### Finding the biaxial strain in the (001) plane that gives CdGeP2 (I-42d) a target band gap

At which biaxial strain in the (001) plane does the band gap of CdGeP2 (I-42d) reach 0.753 eV, within 0.008 eV? We answer this with PBEsol calculations in the unnamed code. Only -1, -0.5, 0, +0.5 and +1 % can be chosen as settings for a run.

Our first calculation is at −0.5 %. It gives 0.855 eV. The value is above the target, but one run does not show the direction. So we try +0.5 %, which gives 0.775 eV. A straight line through the last two runs reaches the target at about +0.78 %. The nearest setting available is +1 %, and it gives 0.735 eV. Here the search ends without a match. The results for +0.5 % and +1 % lie on either side of 0.753 eV, and both are outside the tolerance. The better of the two is +1 %, at 0.735 eV. Linear interpolation puts the target at about +0.78 %.